Calculations with PET-OMAD-S in UPET 0.3.1 are used to find the strain along [001] under uniaxial stress at which Zn2Al5Cu3 (Cm) attains a transverse strain of 0.72 %, to within 0.08 %. Runs can be carried out at -2.4, -1.2, +1.2 and +2.4 %, and at no other setting.

At −1.2 %, the initial run gives 0.38 %. The value obtained so far is too low. Since a crystal that is stretched in one direction usually shrinks across it, the next run uses −2.4 %, which gives 0.77 %. This is within the tolerance, and the search ends after two runs.